**Selecting from rhodium-doped crystals by gap between filled and empty levels**

The task was to identify, among 12 rhodium-doped crystals, a crystal with a gap between filled and empty levels of 1.042 eV ± 0.040 eV. I calculated candidates one by one using r2SCAN in VASP. The change in volume per atom of each candidate is known from earlier calculations and is listed below.

```json
[
  {"candidate": "Cu2ZnSnS4", "crystal structure": "I-4", "defect": "Rh-doped, cell of 32 atoms", "change in volume (%)": -0.335},
  {"candidate": "ZrO2", "crystal structure": "P2_1/c", "defect": "Rh-doped, cell of 24 atoms", "change in volume (%)": -0.748},
  {"candidate": "ZnO", "crystal structure": "wurtzite", "defect": "Rh-doped, cell of 36 atoms", "change in volume (%)": 1.321},
  {"candidate": "HgTe", "crystal structure": "zinc blende", "defect": "Rh-doped, cell of 32 atoms", "change in volume (%)": -2.040},
  {"candidate": "InGaZnO4", "crystal structure": "R3m", "defect": "Rh-doped, cell of 28 atoms", "change in volume (%)": -1.791},
  {"candidate": "SrTiO3", "crystal structure": "I4/mcm", "defect": "Rh-doped, cell of 40 atoms", "change in volume (%)": 0.046},
  {"candidate": "WO3", "crystal structure": "P4/ncc", "defect": "Rh-doped, cell of 32 atoms", "change in volume (%)": -1.069},
  {"candidate": "InCuSe2", "crystal structure": "I-42d", "defect": "Rh-doped, cell of 32 atoms", "change in volume (%)": -2.286},
  {"candidate": "ZnS", "crystal structure": "P6_3mc", "defect": "Rh-doped, cell of 36 atoms", "change in volume (%)": 0.372},
  {"candidate": "IrSb3", "crystal structure": "Im-3", "defect": "Rh-doped, cell of 32 atoms", "change in volume (%)": -0.064},
  {"candidate": "Si2N2O", "crystal structure": "Cmc2_1", "defect": "Rh-doped, cell of 30 atoms", "change in volume (%)": 1.953},
  {"candidate": "HfO2", "crystal structure": "P4_2/nmc", "defect": "Rh-doped, cell of 24 atoms", "change in volume (%)": 0.621}
]
```

Earlier results for rhodium-doped crystals link the two properties: a larger change in volume per atom mostly means a larger gap between filled and empty levels. I pick the candidate accordingly.

Starting candidate: Rh-doped InCuSe2, result 0.000 eV.

To bring the value up, I picked Rh-doped HfO2, with a larger change in volume per atom (0.621 %), and got 0.958 eV.

Linear estimate: change in volume per atom of about 0.876 %. Nearest remaining candidate: Rh-doped ZnO, 1.321 %. Result: 0.393 eV.

The result for Rh-doped ZnO moved away from the target, against the rule of thumb, so change in volume per atom alone does not settle the matter. I continued the search. Since the value falls short of the target, I took Rh-doped Si2N2O, whose change in volume per atom is larger at 1.953 %. The result was 1.021 eV.

This is the crystal the search was meant to find, and no further candidates need checking.